The maximum zone-centre phonon frequency without LO shift of crystals that contain arsenic and a search for a chosen value

The question here was which of the 8 crystals that contain arsenic reaches a maximum zone-centre phonon frequency without LO shift of 595.6 cm⁻¹ to within 30.0 cm⁻¹. I used rev-vdW-DF2 in VASP 6.6.1 and calculated the candidates one after the other.

Earlier calculations give the mean nearest-neighbour distance for every candidate. I list them below.

| candidate | mean nearest-neighbour distance (Å) |
|---|---|
| As2Te2Se (R-3m) | 2.8292 |
| NaMg2As2 (R-3m) | 2.7032 |
| BAsN2 (R3m) | 1.7180 |
| Al2TlAsC (P4mm) | 2.2735 |
| InAs (zinc blende) | 2.6638 |
| BAs (P3m1) | 1.9565 |
| B3AsN2 (R32) | 1.5546 |
| GaBAsP (R3m) | 2.1016 |

I chose the next candidate based on earlier results for crystals that contain arsenic, where a larger mean nearest-neighbour distance usually comes with a lower maximum zone-centre phonon frequency without LO shift. I began the search with As2Te2Se and obtained 213.7 cm⁻¹. The value was too low. I therefore picked Al2TlAsC, with a smaller mean nearest-neighbour distance of 2.2735 Å, and got 583.3 cm⁻¹. So this is the crystal I was searching for, and I stopped at this point.